# Finding a crystal with a wanted band gap among crystals of space group P2_1/m

Which of 9 crystals of space group P2_1/m has a band gap of 3.09 eV, within 0.09 eV? The band gap is calculated with rev-vdW-DF2 in VASP, one candidate at a time. Earlier calculations give the mean nearest-neighbour distance of each candidate, as listed below.

```
candidate  mean nearest-neighbour distance (Å)
ZrS3                                     2.349
WMoTe3Se                                 2.640
AgCNO                                    1.424
AgCSN                                    1.600
PtSeS                                    2.445
Hg2SeS                                   2.445
Pb3SO6                                   1.879
Ge3SnSe4                                 2.668
WMoSe3S                                  2.476
```

Earlier results for crystals of space group P2_1/m link mean nearest-neighbour distance and band gap: where the mean nearest-neighbour distance is larger, the band gap is mostly smaller. This rule guides the search. The first candidate is PtSeS, and its band gap comes out as 0.00 eV. That is too low, so a crystal with a smaller mean nearest-neighbour distance comes next: AgCNO, with 1.424 Å. It gives 3.06 eV. This crystal is the one that was looked for, so the search ends here.